LiIO3 (P6_3): finding the strain along [0001] under uniaxial stress that gives a chosen minimum optical phonon frequency

The task is to find the strain along [0001] under uniaxial stress that gives LiIO3 (P6_3) a minimum optical phonon frequency of 115 cm⁻¹, to within 1 cm⁻¹. The minimum optical phonon frequency is calculated with PBEsol in VASP. The settings open to calculation are -1, 0, +1 and +2 %.

Starting at 0 %, we obtain 112 cm⁻¹.

This is too low. One run does not show which way to go, so a second run follows at +2 %. It gives 106 cm⁻¹.

The last two runs define a straight line. It meets the target at roughly -1.0 %, so the next run is at -1 %. The value is 115 cm⁻¹.

The result falls within the tolerance around the target. The search is complete after three runs.